We want the pressure at which Hf3Ti3N4 (R32) has a lattice parameter c of 14.75 Å, to within 0.02 Å. The runs below use PBEsol in VASP 6.6.1. Keep in mind that the calculations are available at 0, 4, 8 and 16 GPa and at no other settings.

We start at 0 GPa. This gives 14.83 Å.
The current value is too high, and pressure usually shortens the lattice parameters. This points to 4 GPa as the next setting. The run gives 14.75 Å.
This is acceptably close to the target of 14.75 Å, so the search is complete.